The question in this part is which of 13 crystals of space group P-3m1 has a density of 8.229 g/cm³, within 0.200 g/cm³, where the density is calculated for one candidate at a time with PBEsol+D3 in SIESTA 5.4.2.

The mean atomic mass of every candidate is already known and is listed in the table below.

| candidate | mean atomic mass (u) |
|---|---|
| La2SO2 | 68.4 |
| ZnCd5O6 | 60.3 |
| AlGaCu2O4 | 36.0 |
| BaCd2P2 | 84.8 |
| MgBe2N2 | 14.1 |
| AlIn2N3 | 49.8 |
| MgZnO2 | 30.4 |
| BiSe | 144.0 |
| MgB2Cl8 | 30.0 |
| CaMg2Bi2 | 101.3 |
| MgBe2P2 | 20.9 |
| MgB2I8 | 96.5 |
| MgB2Br8 | 62.3 |

Earlier results for crystals of space group P-3m1 show that those with a higher mean atomic mass mostly also have a higher density, and this trend was used to guide the choice of candidates.

Starting with AlGaCu2O4, the density comes out as 5.770 g/cm³.

Since the result is too low, I chose a crystal with a higher mean atomic mass next, namely BaCd2P2 (84.8 u), and it gives 5.824 g/cm³.

As this is too low, a crystal with a higher mean atomic mass was needed, so BiSe (mean atomic mass of 144.0 u) came next and gave 8.332 g/cm³.

This value is sufficiently close to the target, so this crystal is the one the search was aiming for.